Calculations with PET-OMAD-S in UPET are used to answer one question: at which biaxial strain in the (001) plane does V4GaS8 (F-43m) reach a strain normal to the plane of −1.404 %, within 0.100 %? The available settings are limited to -1.5, -0.75, +0.75 and +1.5 %. Other settings cannot be computed.

The search begins at +0.75 %, and this run gives −0.705 %.

Here the result is too high. Since a crystal that is stretched in a plane usually gets thinner across it, we can tell where to look rather than guess. The next run uses +1.5 %, and it yields −1.357 %. This meets the target of −1.404 % within the tolerance. The search took two runs.